Which of 9 crystals of space group R-3m comes to an electronic permittivity of 4.3, give or take 0.1? To find out, r2SCAN calculations in the unnamed code are run for one candidate at a time.

Values of the band gap from earlier calculations are available for all candidates and are shown below.

```
candidate	band gap (eV)
Sr3Ta2O8	4.88
Cs2Pb2O3	1.64
CaLiMg3B3N6	2.83
Ca2AuBrO2	3.25
Cs4HfGeCl12	3.03
Ba3Ta2O8	5.22
Ba3As2O8	5.17
Ca3Ta2O8	4.79
KBiTe2	1.41
```

Among crystals of space group R-3m, a larger band gap has generally gone together with a lower electronic permittivity in earlier results, which helps to decide which candidate to try.

1. The search opens with Cs4HfGeCl12, for which the result is 2.8.
2. The value is too low, which points to a smaller band gap. The next choice, Cs2Pb2O3 at 1.64 eV, yields 4.4.

This result lies within the tolerance, and the crystal is the one sought.